Searching among crystals of space group I-4m2 for a crystal with a chosen volume per atom

Calculations at the PBEsol level in VASP are used here to find, one by one, which of 10 crystals of space group I-4m2 has a volume per atom of 20.414 Å³, within 0.900 Å³. Each candidate comes with a known mean atomic mass, listed here.

```
candidate   mean atomic mass (u)
Hg5TeSe4                  144.64
Ga2InBi2As                124.52
Zn2HgTe2Se                110.92
Mg2HgTe3                  105.33
Ta3WSi4C8                  58.44
ScAlIn2N4                  44.70
Al7SbAs6                   54.30
GaGeSbTe4                 110.64
ScPbSe2I                  107.40
Mg3Te2Se                   67.85
```

In earlier results for crystals of space group I-4m2, mean atomic mass and volume per atom mostly rise together: a higher mean atomic mass goes with a larger volume per atom. This guides the choice.

A first calculation on ScAlIn2N4 yields 11.290 Å³. Too low. Next is Mg2HgTe3, whose mean atomic mass of 105.33 u is higher, with a result of 33.778 Å³. Joining the last two results by a straight line gives a mean atomic mass of about 69.30 u. Mg3Te2Se, with 67.85 u, is nearest among those left and yields 30.804 Å³. Since the result is above the target, Al7SbAs6 is chosen next for its lower mean atomic mass of 54.30 u. Its result is 23.777 Å³. Closest so far is Al7SbAs6, at 23.777 Å³. Based on the results and the search rule, the wanted mean atomic mass lies between 44.70 u and 54.30 u, but none of the candidates still untried falls there. The search is therefore closed without a match.